Calculations with PET-MAD-S 1.6 in UPET were used to find the biaxial strain in the (111) plane that brings the in-plane stress of C (diamond) to −31.5 GPa within 3.0 GPa. Calculations are available only at -2.4, -1.2, +1.2 and +2.4 %.

Starting at +1.2 %, the calculation gives 13.3 GPa.

It is known that more stretching needs more tensile stress. As the value so far is too high, the next run used −2.4 % and yielded −31.7 GPa.

The result agrees with the target of −31.5 GPa within the tolerance, so no further runs were made.

Interpolation between the runs places exactly −31.5 GPa at about −2.38 %.